To find the biaxial strain in its plane that brings the film height of SnSb2Te4 (single layer) to 10.809 Å (within 0.020 Å), I ran a series of PET-OMAD-S calculations with UPET. The choice is limited to -1.2, 0, +1.2 and +2.4 %, so any answer has to be one of those.

At 0 % the result is 10.980 Å. Too high, but a single run doesn't show the trend. A second run at +1.2 % gives 10.807 Å. That is within the tolerance, so the search stops here.